The question addressed here is which biaxial strain in the (010) plane gives CoNi3Si8 (C2/m) a volume per atom of 13.18 Å³, to within 0.02 Å³. Runs are carried out with MACE-MPA-0 in MACE 0.3.16. Only the settings -0.75, 0, +0.75 and +1.5 % are available for these runs.

Starting at 0 % yields 13.28 Å³.

It is known that stretching a crystal usually gives it more volume. With the present value too high, the search therefore moves to -0.75 %, which returns 13.18 Å³. With this the target of 13.18 Å³ is met to within tolerance, and no further runs are needed.